### Finding a wanted mean nearest-neighbour distance among crystals that contain nickel

Here the question is which of 9 crystals that contain nickel has a mean nearest-neighbour distance of 2.650 Å, within 0.006 Å. To answer it, I calculate the mean nearest-neighbour distance with PET-OMat-S in UPET 0.3.1, one crystal at a time. The following list shows the mean atomic mass of all candidates, which is available before the search begins.

\begin{tabular}{lr}
\hline
candidate & mean atomic mass (u) \\
\hline
InNi3N (Pm-3m) & 60.98 \\
Al4NiPd (P4/mmm) & 45.51 \\
Ni4CuAuSn2 (Amm2) & 91.59 \\
Ni3Sn2Bi2 (Cm) & 118.78 \\
Co10NiCu (P3m1) & 59.30 \\
Mn2Ni5Pt (Pmmm) & 74.80 \\
Fe2Ni2Pt (I4mm) & 84.83 \\
Co2NiGe (Heusler) & 62.30 \\
Fe2Ni3Pt3 (P-4m2) & 109.13 \\
\hline
\end{tabular}

Earlier results for crystals that contain nickel show that those with a higher mean atomic mass mostly have a larger mean nearest-neighbour distance. I use this to guide my choice.

For InNi3N, the first crystal I calculate, the result is 2.093 Å. The result lies below the target. Next I take Ni3Sn2Bi2, with a higher mean atomic mass of 118.78 u, and obtain 2.654 Å. That matches the target of 2.650 Å, and I stop after two runs.